## Finding the biaxial strain in the (010) plane at which Zn2SiGeP4 (Pc) attains a chosen volume per atom

Using PBEsol in VASP 6.6.1, I searched for the biaxial strain in the (010) plane at which the calculated volume per atom of Zn2SiGeP4 (Pc) equals 19.53 Å³ to within 0.05 Å³. Calculations can be carried out only at the following settings: 0, +1.2, +2.4 and +3.6 %.

The initial calculation at +3.6 % resulted in 20.24 Å³. Given that stretching a crystal usually gives it more volume, and that the value so far was too high, the appropriate next setting was +2.4 %. At this setting I found 19.89 Å³. A straight line through the last two runs reaches the target at about +1.2 %. The nearest available setting is +1.2 %, which gave 19.55 Å³. This lies within the tolerance around the target of 19.53 Å³, so I ended the search after three runs.